Search for the strain along [100] under uniaxial stress that brings the minimum direct gap of BeO (P4_2/mnm) to 7.014 eV, within 0.010 eV, using PBEsol calculations in FLEUR. These calculations use geometries relaxed earlier with r2SCAN. We are restricted to 0, +1.5, +3 and +4.5 %. Any other setting cannot be run.

Run 1, at 0 %, gives 7.157 eV. An end setting was used first and its value is too high. Only one side is left to search, and +1.5 % comes next, with 7.101 eV. A straight line through the last two runs reaches the target at about +3.8 %. Nearest available setting is +4.5 %, which gives 6.926 eV. The last two runs, joined by a straight line, meet the target at roughly +3.0 %. Using +3 %, the nearest available, gives 7.018 eV. That meets the target of 7.014 eV within tolerance. No further runs needed.